Our question is this: which strain along [111] under uniaxial stress brings the mean nearest-neighbour distance of BP (zinc blende) to 1.9521 Å, to within 0.0005 Å? To find out, we run calculations with PBE+D3(BJ) in VASP. For this question, the runs are limited to -1, -0.5, 0, +0.5 and +1 %. Other settings cannot be computed here.

The calculation at 0 % comes first and gives 1.9508 Å.

So far the value is too low. Here some physics helps: stretching a crystal usually moves its atoms apart. Following that, we try +0.5 % and get 1.9521 Å. This result is within the tolerance, and we are done after two runs.